The formation energy across crystals that contain lead and the search for a match

We searched 13 crystals that contain lead for a formation energy of -0.524 eV/atom (within 0.100 eV/atom). The formation energy of each candidate was computed in turn with r2SCAN in the unnamed plane-wave code.

For reference, the table below lists the mean nearest-neighbour distance of each candidate, taken from earlier calculations.

| candidate | mean nearest-neighbour distance (Å) |
|---|---|
| Pb4TeSO10 (Cm) | 1.89 |
| Sc2ZrPbO6 (R32) | 2.05 |
| Pb6Te3SeS2 (Pmmm) | 3.14 |
| Th2Pb2IBr11 (P1) | 2.89 |
| ThPbI2Br4 (Cc) | 2.93 |
| ZrAl2PbO6 (R32) | 1.97 |
| ThPb (I4_1/amd) | 3.31 |
| Sn3Pb (I-42d) | 3.05 |
| Sn3PbTe4 (Pm-3m) | 3.21 |
| ThPb (CsCl type) | 3.41 |
| ZrFe2PbO6 (R32) | 2.03 |
| SiPbO3 (cubic perovskite) | 2.01 |
| ThPbI6 (P-31c) | 3.10 |

For crystals that contain lead, earlier results indicate that the formation energy is mostly higher where the mean nearest-neighbour distance is larger. We rely on this when choosing candidates. The first candidate is ZrAl2PbO6, with a formation energy of -2.790 eV/atom. The value lies below the target, so we move to ThPb (I4_1/amd), whose larger mean nearest-neighbour distance of 3.31 Å should help. It gives -0.369 eV/atom. A straight line through the last two results puts the target at a mean nearest-neighbour distance of about 3.22 Å. Of the candidates left, Sn3PbTe4 comes nearest, with 3.21 Å, and it gives -0.317 eV/atom. Against expectation, the value for Sn3PbTe4 moved away from the target, so the mean nearest-neighbour distance is only part of the picture. We continue nonetheless. Since the value is too high, the next candidate should have a smaller mean nearest-neighbour distance. We chose ThPbI6, with 3.10 Å, and found -1.334 eV/atom. The last two results, joined by a straight line, suggest a mean nearest-neighbour distance of about 3.19 Å. Among the remaining crystals, Pb6Te3SeS2 with 3.14 Å is closest. Its result is -0.527 eV/atom. That result lies within the tolerance, which makes this crystal the one sought. The search took five runs in total.